## Screening crystals of three elements by maximum zone-centre phonon frequency without LO shift

Here the target is a maximum zone-centre phonon frequency without LO shift of 456 cm⁻¹, within 40 cm⁻¹. There are 12 crystals of three elements to choose from. We work through them one at a time with PET-OMAD-S in UPET 0.3.1.

The mean atomic mass of each candidate is known in advance. Here it is.

```
candidate     structure  mean atomic mass (u)
MgScGe         P6_3/mmc                    47
GaCu6Ge            Pmm2                    65
GaPt6Bi          P4/mmm                   181
TaMoN2            P-6m2                    76
SrIn2H2           P-3m1                    64
Si4Sn5C7           P3m1                    49
LiCdAs     half-Heusler                    65
CsBrO3              R3m                    52
V3In3N8              Pm                    44
BaICl            P4/nmm                   100
B2SbAs             P3m1                    55
Sn4PbS5          I4/mmm                    84
```

Among crystals of three elements, a higher mean atomic mass mostly goes with a lower maximum zone-centre phonon frequency without LO shift. We use this to choose the next candidate.

First up is LiCdAs, with a result of 258 cm⁻¹. That is too low. So we pick a crystal with a lower mean atomic mass: MgScGe, whose mean atomic mass is 47 u. It gives 323 cm⁻¹. Too low. The next candidate should have a lower mean atomic mass. We take V3In3N8 (44 u), which gives 941 cm⁻¹. The search ends here without a match. The results so far and the rule behind the search suggest that the wanted crystal should have a mean atomic mass between 44 u and 47 u. None of the untried candidates falls in that range. The closest result was that of MgScGe, at 323 cm⁻¹.